Which of 11 crystals that contain germanium reaches a formation energy of -2.053 eV/atom, within 0.080 eV/atom, is settled by calculation. With PBE+U in VASP 6.6.1, the candidates are treated one at a time.

For each candidate, the volume per atom is already known from previous calculations, and the table below gathers them.

\begin{tabular}{lrr}
\hline
candidate & structure & volume per atom (Å³) \\
\hline
EuHgGe & Imm2 & 25.82 \\
BaMn2Ge2O7 & Cmcm & 16.58 \\
ScVGe2O7 & Cmme & 10.88 \\
Li2Mn3GeO8 & Cmc2\_1 & 10.11 \\
Cs4NiGe2O7 & P-1 & 23.15 \\
La2Mn2GeO9 & C2/m & 12.59 \\
MnCr2Ge2O6 & Pnnm & 12.85 \\
Sr2MnGe2O8 & P4bm & 15.07 \\
K2Fe3Ge5O14 & P-1 & 13.91 \\
LiNiGe2O6 & C222 & 15.58 \\
GdV6Si2Ge4 & P6/mmm & 15.38 \\
\hline
\end{tabular}

Earlier results for crystals that contain germanium show that those with a larger volume per atom mostly have a higher formation energy. This guides the choice of the next candidate. Starting with LiNiGe2O6, we find a formation energy of -1.790 eV/atom. The result lies above the target. We therefore turn to a crystal with a smaller volume per atom, namely K2Fe3Ge5O14 (13.91 Å³), and obtain -2.000 eV/atom. With this, the crystal that matches the target of -2.053 eV/atom has been found.